For La2SO2 (P-3m1), find the biaxial strain in the (0001) plane that gives a maximum zone-centre phonon frequency without LO shift of 384.55 cm⁻¹, within 2.00 cm⁻¹. Method MACE-MPA-0, program MACE. Choice of setting is restricted to 0, +1.5, +3 and +4.5 %.

The first setting, 0 %, gives 373.89 cm⁻¹. With the first run at an end of the range and its value too low, only one direction is left. Running +3 % gives 394.39 cm⁻¹. By a linear estimate the target lies at about +1.6 %. Next run at +1.5 %, the nearest setting: 383.33 cm⁻¹. That meets the target of 384.55 cm⁻¹ within tolerance after three runs. Search complete.